Lattice parameter a of Ni3Si (Cu3Au type) as a function of pressure

We look for the pressure at which Ni3Si (Cu3Au type) has a lattice parameter a of 3.453 Å. A deviation of up to 0.001 Å is accepted. Each run is a PBEsol calculation with the unnamed code. Only the settings 0, 1.5, 3 and 6 GPa are available for runs.

The search begins at 3 GPa, with a result of 3.447 Å. The last result is too low. The relevant physics is that pressure usually shortens the lattice parameters. 1.5 GPa lies on the side this suggests. Its result is 3.454 Å. That is close enough to 3.453 Å. We stop after two runs. For exactly 3.453 Å, interpolation gives a setting of about 1.71 GPa.